**Selecting from films that contain aluminium by ionisation energy**

The search covers 13 films that contain aluminium and looks for an ionisation energy of 5.29 eV, allowing 0.03 eV. Candidates are calculated singly with LDA, using GPAW. The following table gives the mean nearest-neighbour distance of the candidates, taken from calculations made earlier.

| candidate | crystal structure | film | mean nearest-neighbour distance (Å) |
|---|---|---|---|
| AlAs(110) | zinc blende | 10.0 Å | 2.4241 |
| InAlN2(110) | I-42d | 8.2 Å | 1.9000 |
| Al2SbAs(11-20) | R3m | 14.6 Å | 2.4824 |
| Al2In2As3P(010) | Cm | 6.1 Å | 2.4363 |
| GaAlAs2(11-20) | R3m | 6.0 Å | 2.4292 |
| NbAlO4(010) | Cmmm | 9.7 Å | 1.8839 |
| Al2PN(11-20) | P3m1 | 5.2 Å | 1.9542 |
| Al3As2P(100) | I-4m2 | 3.9 Å | 2.3340 |
| AlIn2As2P(010) | Cm | 8.3 Å | 2.4263 |
| AlGaSbAs(11-20) | P3m1 | 6.2 Å | 2.4680 |
| AlGa4As5(010) | Cm | 4.0 Å | 2.3829 |
| AlP(11-20) | wurtzite | 9.6 Å | 2.3215 |
| AlIn3As4(010) | Cm | 4.2 Å | 2.4805 |

Since, among films that contain aluminium, the ionisation energy has mostly been lower where the mean nearest-neighbour distance is larger, the workflow takes this into account when choosing the next candidate.

Starting the search, AlAs(110) is calculated first and gives 5.52 eV. Since the result lies above the target, a crystal with a larger mean nearest-neighbour distance is taken next: Al2SbAs(11-20), at 2.4824 Å, which gives 5.11 eV. Drawing a straight line through the two most recent results places the target near a mean nearest-neighbour distance of 2.4568 Å. The nearest remaining crystal is AlGaSbAs(11-20), at 2.4680 Å, which yields 5.27 eV. With this value the crystal meets the requirement, and no further candidates need to be calculated.